Finding a crystal with a set bulk modulus among crystals of space group Pm-3m

Among 12 crystals of space group Pm-3m, the aim was a bulk modulus of 42.4 GPa to within 7.0 GPa. Each candidate was calculated in turn with MACE-MPA-0 in MACE. Each candidate's mean nearest-neighbour distance, taken from earlier calculations, is given in the table.

| candidate | mean nearest-neighbour distance (Å) |
|---|---|
| Ca3GaO | 2.60 |
| Li12BiSb3 | 2.84 |
| NdB6 | 1.86 |
| Co3RuSi8 | 2.34 |
| Zn3PbSe4 | 2.81 |
| ZrHf3C4 | 2.34 |
| Ni3HgC | 2.09 |
| ScAl3N4 | 2.11 |
| LiNi3C | 2.03 |
| HfIn3N4 | 2.35 |
| GaFe3C | 2.05 |
| Al3InSe4 | 2.80 |

Among crystals of space group Pm-3m, earlier results had shown that the bulk modulus was mostly lower where the mean nearest-neighbour distance was larger. We used this to pick candidates. The first candidate was ZrHf3C4, with a bulk modulus of 283.5 GPa. Too high: the next choice was Li12BiSb3, whose mean nearest-neighbour distance was larger at 2.84 Å. The result was 32.0 GPa. From a straight line through the two latest results, the target lay near a mean nearest-neighbour distance of 2.82 Å. We took Zn3PbSe4, at 2.81 Å, and obtained 62.6 GPa. The results from three runs and the search rule narrowed the mean nearest-neighbour distance of the wanted crystal to between 2.81 Å and 2.84 Å. No untried candidate fell inside those bounds, so the search ended without a find. The closest value obtained was 32.0 GPa, for Li12BiSb3.